Adjusting the biaxial strain in the (001) plane to reach a required strain normal to the plane of AlN (zinc blende)

The question is at which biaxial strain in the (001) plane the strain normal to the plane of AlN (zinc blende) reaches −1.92 %, within 0.20 %. This is answered by calculations with PET-OMAD-S+D3(BJ) in UPET 0.3.1. Calculations can be carried out at -1.6, -0.8, +0.8 and +1.6 % only.

The first run, at −1.6 %, gives 1.71 %. The value so far is too high. Since a crystal that is stretched in a plane usually gets thinner across it, the next run uses +0.8 %, which gives −0.87 %.

The linear estimate based on the last two points is about +1.78 %. Since +1.6 % is the nearest setting that can be used, it was run next and yields −1.79 %. That lies within the tolerance, and no further runs were needed.